Among 13 films with (100) faces that contain chlorine, the task is to find one with a band gap of 3.858 eV, within 0.200 eV. Candidates were run with PBEsol in VASP 6.6.1, one by one. The mean nearest-neighbour distance of each candidate is known from earlier calculations and listed below.

```
candidate           crystal structure                     film  mean nearest-neighbour distance (Å)
Al2Ga2SbP2Cl3(100)                  –  10 Å, Sb at the surface                                 2.37
Cu2AgCl3(100)                   I-4m2                    3.8 Å                                 2.25
Ag5Br2Cl3(100)                   Immm                    5.9 Å                                 2.68
Na5Br2Cl3(100)                   C2/m                    9.1 Å                                 2.75
Al2Sn2BrN4Cl(100)                   –   7 Å, Cl at the surface                                 1.99
Cs2SnBrCl5(100)                  I4mm                   14.8 Å                                 2.72
BaLa2Cl8(100)                    C2/m                    4.2 Å                                 2.83
Na2MgCl4(100)                    Pbam                   10.3 Å                                 2.54
PbClF(100)                     P4/nmm                   10.2 Å                                 2.59
Cu2NCl(100)                        C2                    7.1 Å                                 1.88
Sb2PClO(100)                   P4/nmm                    3.9 Å                                 2.38
Al2Ga2AsP2Cl3(100)                  –  10 Å, As at the surface                                 2.36
Al2Ga2P3Cl3(100)                   C2                   15.4 Å                                 2.35
```

Earlier results for films with (100) faces that contain chlorine show that those with a larger mean nearest-neighbour distance mostly have a larger band gap. This guides the choice of the next candidate.

The first candidate is PbClF(100), whose band gap comes out at 3.453 eV. That is too low, so a crystal with a larger mean nearest-neighbour distance comes next: Ag5Br2Cl3(100), with a mean nearest-neighbour distance of 2.68 Å. It gives 0.537 eV. Here Ag5Br2Cl3(100) moved the result away from the target, against expectation from the rule of thumb. The mean nearest-neighbour distance alone does not settle it, and we go on. Since the value is too low, the next candidate should have a larger mean nearest-neighbour distance. That is BaLa2Cl8(100), at 2.83 Å, and it yields 3.874 eV. This crystal is the one we were looking for, so the search stops here.